Al2In2SeS3 (Pm): adjusting the biaxial strain in the (010) plane to set the minimum direct gap

Runs with PBEsol in VASP were used to locate the biaxial strain in the (010) plane at which the minimum direct gap of Al2In2SeS3 (Pm) equals 1.817 eV to within 0.010 eV. We can run the calculations at -1.5, -0.75, 0, +0.75 and +1.5 % and at no other setting.

The first run is at 0 % and gives 1.729 eV.

The result lies below the target, so a second point is needed to find the direction. At +0.75 % the value is 1.817 eV. That is within the tolerance, so the search stops here.